# Worked exercise: searching crystals of space group R3m for a given effective electron mass

Our target is an effective electron mass of 0.250 mₑ, with a tolerance of 0.020 mₑ. The candidates are 10 crystals of space group R3m. We compute their effective electron masses one by one with WC in SIESTA 5.4.2. All crystal structures had been optimized with PBE before the calculations. Earlier calculations provide one number per candidate, the minimum direct gap. The table shows them.

```
candidate    minimum direct gap (eV)
Si4GeC5                          3.3
AlInCdO4                         1.0
Zn5Te3Se2                        0.6
SiGe                             0.7
Ca2ClF3                          5.9
BaPbSeS                          1.7
YSc2In2N5                        1.7
Al2In3As2P3                      0.5
Si4PbC5                          1.1
TiSi4C5                          1.4
```

For crystals of space group R3m, earlier results link the minimum direct gap to the effective electron mass. A larger minimum direct gap mostly comes with a larger effective electron mass. The search follows this trend.

First we take Ca2ClF3. Its effective electron mass is 0.553 mₑ.

Too high. Next comes Si4GeC5, with a smaller minimum direct gap of 3.3 eV. It yields 0.370 mₑ.

The result exceeds the target. The next candidate should have a smaller minimum direct gap. We take BaPbSeS, whose minimum direct gap is 1.7 eV, and obtain 0.245 mₑ.

This lies within the tolerance. The search therefore stops at this crystal.